At which biaxial strain in its plane does the effective electron mass of WMoO6 (single layer) reach 0.418 mₑ, within 0.010 mₑ? Calculations with r2SCAN in GPAW 26.7.0 answer this. Runs can be made at -2, -1, 0, +1 and +2 % only.

The first run is made at +2 %. The result is 0.718 mₑ. A result that is too high at an extreme setting leaves settings on one side only. The search therefore continued with 0 %. This run gave 0.540 mₑ. A linear estimate from the last two runs puts the target near -1.4 %. The closest setting is -1 %, which gives 0.477 mₑ. The last two runs define a straight line. It meets the target at about -1.9 %. The next run is at -2 %, the nearest setting. The result is 0.418 mₑ. This is within the tolerance, and the search ended.

The runs are collected in the table below. They are listed in the order in which they were carried out.

```
strain (%),electron mass (mₑ)
2,0.718
0,0.540
-1,0.477
-2,0.418
```